Using PET-OMAD-S in UPET, we look through 10 crystals that contain titanium one by one for a bulk modulus of 100 GPa, within 6 GPa.

Earlier calculations give the following volumes per atom for the candidates.

| candidate | structure | volume per atom (Å³) |
|---|---|---|
| TiNbSi4 | F222 | 14.1 |
| TiAlWSn3 | Cc | 20.1 |
| Ti3Nb2CN4 | R3m | 9.9 |
| Zr2HfTiSi8 | Amm2 | 15.6 |
| Zr2Hf2Ti3N7 | R3m | 10.6 |
| K2TiAs2 | Ibam | 30.7 |
| Ba2ZrTiO6 | Amm2 | 13.8 |
| Ti2NbAl10W3 | P4mm | 15.2 |
| TiPdSi2 | Pmn2_1 | 14.1 |
| TiInAg2 | Heusler | 17.5 |

Among crystals that contain titanium, a larger volume per atom has mostly gone with a lower bulk modulus in earlier results. We use this to choose the next candidate. Starting with TiPdSi2, the result is 157 GPa. The result is too high. Choosing a larger volume per atom, we take TiAlWSn3, whose volume per atom is 20.1 Å³, and get 104 GPa. That matches the target of 100 GPa, and the search stops after two runs.